**Picking from crystals that contain hydrogen by mean nearest-neighbour distance**

Goal: which of 13 crystals that contain hydrogen has a mean nearest-neighbour distance of 2.269 Å, within 0.050 Å? Mean nearest-neighbour distance calculated one candidate at a time, with MACE-MPA-0 in MACE.

Each candidate's mean atomic mass is already available. Here it is.

| candidate | structure | mean atomic mass (u) |
|---|---|---|
| SrCeH6 | R-3m | 29.22 |
| SrH2 | fluorite | 29.88 |
| CaMgH4 | P2_1/m | 11.40 |
| YHO2 | Pnma | 30.48 |
| GaSnPbH | P3m1 | 99.16 |
| BaHBr | P4/nmm | 72.75 |
| FePb2H6 | Fm-3m | 52.92 |
| ZnSiH2O4 | Pm | 19.93 |
| TiFe2SnH2 | Amm2 | 46.71 |
| PrH3O3 | P6_3/m | 27.42 |
| Mg2InTlH6 | P4/mmm | 37.39 |
| NaAgH2O2 | Pm | 27.48 |
| SrCaAsH | Pmmm | 50.91 |

Earlier results on crystals that contain hydrogen: mean atomic mass and mean nearest-neighbour distance mostly rise together. A higher mean atomic mass usually means a larger mean nearest-neighbour distance. This guides which candidate to try.

1. First candidate: ZnSiH2O4. Mean nearest-neighbour distance: 1.372 Å.
2. Too low a result points to a higher mean atomic mass, and FePb2H6, at 52.92 u, is calculated next, yielding 1.834 Å.
3. Under target, so higher mean atomic mass next. Candidate BaHBr, mean atomic mass 72.75 u. Result: 2.920 Å.

Search stopped. The results so far and the search rule say the wanted crystal should have a mean atomic mass between 52.92 u and 72.75 u. No untried candidate falls in that range. Closest result: FePb2H6, with 1.834 Å.